**Finding the biaxial strain in its plane that gives BiSbTe3 (single layer) the wanted minimum direct gap**

I want to find the biaxial strain in its plane at which BiSbTe3 (single layer) has a minimum direct gap of 0.910 eV, to within 0.005 eV. The runs use PBEsol in GPAW 26.7.0. The calculations can be set up at -3, -1.5, 0, +1.5 and +3 %, and at no other settings.

I start at 0 %, which gives 0.995 eV.
This is above the target. To see how the value responds, I run at -3 % as well and get 1.017 eV.
The value moved away from the target, so I try +3 % in the opposite direction and get 0.909 eV.
That meets the target: at +3 % the value is 0.909 eV, close enough to 0.910 eV. The search took three runs.